The question here is at which pressure the mean nearest-neighbour distance of MnGaNiPt (F-43m) reaches 2.5497 Å, to within 0.0020 Å. We answer it with PBEsol calculations in GPAW 26.7.0. The calculations can only be run at the following settings: 0, 4, 8 and 12 GPa.

At 0 GPa, the starting point, the calculation yields 2.5818 Å. The result so far is too high. Since pressure usually brings the atoms closer together, the next setting should lie on the side that corrects this, so we ran 8 GPa, which gave 2.5494 Å.

This meets the target within the tolerance, and the search stops here. All together, two runs were made. An interpolation between the runs suggests that about 7.93 GPa would give exactly 2.5497 Å.